For BaS (rock salt), the share of S replaced by Se is varied until the band gap comes within 0.010 eV of 1.965 eV, with each setting calculated in VASP at the PBEsol level. The available settings are limited to 0, 25, 50, 75 and 100 %, and no runs are possible at other values.

The first run is made at 100 % and gives 1.835 eV.

The first run was made at the extreme setting of the range, and the value obtained there was too low. Only settings on one side remain, so 50 % is run next. It gives 1.911 eV.

A straight line through the last two runs reaches the target at about 14 %. The nearest available setting, 25 %, is used next and gives 1.970 eV.

The target is thereby met within the tolerance, so no further runs are made.